### Si (diamond): determination of the share of Si replaced by Sn required for a specified lattice parameter a

At what share of Si replaced by Sn does Si (diamond) have a lattice parameter a of 6.153 Å, within 0.050 Å? This is determined by calculation, using PBEsol in the unnamed code. Only the settings 0, 37.5, 62.5, 75 and 100 % are available for calculation.

Starting at 100 %, the value obtained is 6.540 Å. Because the first setting was at the edge of the range and its value was too high, the remaining settings all lie in one direction. 62.5 % follows and returns 6.130 Å. This meets the target of 6.153 Å within tolerance. The search is complete after two runs.